## Finding the pressure that gives ZrTiN2 (P4/mmm) a chosen mean nearest-neighbour distance

The question here is which pressure sets the mean nearest-neighbour distance of ZrTiN2 (P4/mmm) to 2.215 Å, within 0.001 Å, and we answer it with PBE calculations in VASP. Calculations are possible at 0, 2, 4 and 8 GPa and at no intermediate or further settings.

At 0 GPa, the first run yields 2.221 Å.

The value so far is too high. Since pressure usually brings the atoms closer together, the next run moves to 4 GPa, which gives 2.210 Å.

A straight line through the two latest results crosses the target near 2.2 GPa. We therefore calculate at 2 GPa, the nearest setting, and get 2.215 Å.

This is close enough to the target of 2.215 Å, which ends the search after three runs.

All runs discussed above appear below, listed in the order in which they ran.

```json
[
  {"pressure (GPa)": 0, "mean nearest-neighbour distance (Å)": 2.221},
  {"pressure (GPa)": 4, "mean nearest-neighbour distance (Å)": 2.210},
  {"pressure (GPa)": 2, "mean nearest-neighbour distance (Å)": 2.215}
]
```